## A target transverse speed of sound among crystals of space group Cm

Calculations with SevenNet-l3i5 in SevenNet are run on one candidate at a time to find which of 13 crystals of space group Cm has a transverse speed of sound of 1.6 km/s, within 0.1 km/s. Values of the volume per atom for all candidates, taken from earlier calculations, appear in the following table.

```
candidate    volume per atom (Å³)
TaNb2CO2                    11.02
ZrHfPb2O6                   14.96
Sc2SiSnO7                   13.31
La4B2N3O2                   14.77
NaLiY2S4                    21.72
NaLiY2Te4                   30.70
Ta2Nb4S15                   23.28
NaLiY2Se4                   24.70
Hf6CoNi3Si6                 15.28
Hf2SiGe3N8                  11.18
Si5Ge2SnC4                  14.57
MgZn4HgO6                   13.29
AlIn4Sb5                    35.20
```

Earlier results for crystals of space group Cm show that those with a larger volume per atom mostly have a lower transverse speed of sound, and this guided the choice of candidates.

Calculating ZrHfPb2O6 first yields a transverse speed of sound of 2.5 km/s. To bring the value down, the search turns to NaLiY2Se4, which has a larger volume per atom of 24.70 Å³. Its result is 2.3 km/s. Being above the target, this calls for a larger volume per atom. The next candidate is therefore AlIn4Sb5, whose volume per atom of 35.20 Å³ leads to 1.6 km/s. With this the search ended, since this crystal meets the target of 1.6 km/s, after three runs in total.